Search among crystals that contain nitrogen for a set effective electron mass

Which of 17 crystals that contain nitrogen has an effective electron mass of 0.513 mₑ, to within 0.020 mₑ? Each candidate is calculated in turn with LDA in SIESTA. These calculations start from structures that had already been relaxed with r2SCAN.

Earlier calculations give the following minimum direct gap for the candidates:

```
candidate   structure  minimum direct gap (eV)
YSc3In4N8        P3m1                     1.13
YIn2N3           C2/c                     1.01
Ga5InN6          P3m1                     0.80
Ca2NF           P-3m1                     1.55
Si3GeSn2N8         Pm                     1.89
ScAlGa2N4          Pm                     2.85
Mg2TaN3          C2/m                     1.45
Zr3Sn3N8           R3                     1.18
ScAl3Ga4N8         Pm                     2.86
MgGe2SnN4          Cm                     1.45
Sc2Al3BN6          Cm                     2.96
ScAlInN3         P3m1                     1.13
ScAl3In4N8         Pm                     1.19
InAlN2         Pna2_1                     1.75
GaAlN2             Cm                     3.10
Al3In2BN6          Cm                     1.74
Si5GeN8            Pm                     4.11
```

Earlier results for crystals that contain nitrogen show that those with a larger minimum direct gap mostly have a larger effective electron mass, which guides the choice of candidate. The first calculation, for InAlN2, gives an effective electron mass of 0.212 mₑ. Since this lies below the target, the next candidate is ScAlGa2N4, with a larger minimum direct gap of 2.85 eV. It gives 0.283 mₑ. The result falls short of the target, so a crystal with a larger minimum direct gap is needed. Si5GeN8, with 4.11 eV, gives 0.513 mₑ. The search is complete after three runs, as this is the crystal sought.